To find a crystal with a mean nearest-neighbour distance of 2.6907 Å, within 0.0300 Å, among 12 crystals that contain vanadium, the candidates are calculated successively with SCAN+rVV10 in VASP. For each candidate, the mean atomic mass is already available and is listed below.

```
candidate  structure  mean atomic mass (u)
LaVO4       I4_1/amd                    42
V4C3            Cmmm                    34
VSi2          P6_422                    36
Zr2V2C3N        R-3m                    42
BiVO4       I4_1/amd                    54
VO2         P4_2/mnm                    28
ScVO4       I4_1/amd                    27
HfVF6          Fm-3m                    43
YVO4        I4_1/amd                    34
V2O5          P2_1/m                    26
VTe2       CdI2 type                   102
NbV5C3          P31m                    43
```

Earlier results for crystals that contain vanadium show that those with a higher mean atomic mass mostly have a larger mean nearest-neighbour distance, and this guides the choice of candidates.

The search begins with V4C3, whose mean nearest-neighbour distance is calculated to be 2.0148 Å.

To raise the result, the search moves to a higher mean atomic mass, selecting BiVO4 (54 u). The value obtained is 1.8251 Å.

Contrary to the rule of thumb, the calculation for BiVO4 moves the result away from the target, so factors other than the mean atomic mass must play a part. The search continues. To raise the result, the search moves to a higher mean atomic mass, selecting VTe2 (102 u). The value obtained is 2.7033 Å.

Accordingly, this is the crystal that was looked for, and no further candidates need be examined.